## Which share of O replaced by N gives the wanted distance to the site's neighbours for SrCu2O3 (Cmmm)

For SrCu2O3 (Cmmm), I need the share of O replaced by N that brings the distance to the site's neighbours to 1.9371 Å, within 0.0030 Å. The runs use PBEsol in VASP 6.6.1. I have no settings other than 0, 5.56, 8.33 and 16.67 % to work with.

First run, at 8.33 %: 1.8798 Å.

The value is too low, and one run gives no direction. Second run at 0 %: 1.9355 Å.

Done. 0 % gives 1.9355 Å, close enough to 1.9371 Å.